## Volume per atom of PdPbS2 (Imma) as a function of pressure

Which pressure gives PdPbS2 (Imma) a volume per atom of 21.433 Å³ within 0.200 Å³? Calculations with PET-MAD-S 1.6 in UPET 0.3.1 answer this. Calculations are available only at 0, 2, 4 and 8 GPa.

The first run, at 0 GPa, gives 22.540 Å³. Because pressure lowers the volume per atom, a value that is too high points to 2 GPa as the next setting. That run gives 21.312 Å³.

This is within the tolerance, so the search ends after two runs. The interpolated setting for exactly 21.433 Å³ is about 1.80 GPa.